Which of 11 crystals of space group R3m has a minimum direct gap of 0.50 eV, within 0.04 eV? The minimum direct gap is calculated with PBE in VASP for one candidate at a time. For each candidate, the formation energy is already available from earlier calculations. Values are listed below.

```
candidate,formation energy (eV/atom)
Cd6HgTe7,-0.42
ZrHfNi2Sn2,-0.66
Be2Cd2Te3Se,-0.40
MgZn3CdTe5,-0.53
Nb2MnCoSb2,-0.32
ScInCdO4,-2.07
Al5B2As5P2,-0.23
Zn2Pb3Se2S3,-0.46
Cd5Te4Se,-0.48
ZnIn2O4,-1.47
HfPbO2F2,-2.82
```

For crystals of space group R3m, earlier results indicate that minimum direct gaps mostly fall as formation energies rise. Candidates are chosen accordingly.

Candidate 1, ScInCdO4: minimum direct gap 1.25 eV.

Too high. Next is ZnIn2O4, with the higher formation energy of -1.47 eV/atom, giving 0.50 eV.

This is the crystal that was sought. The search ends.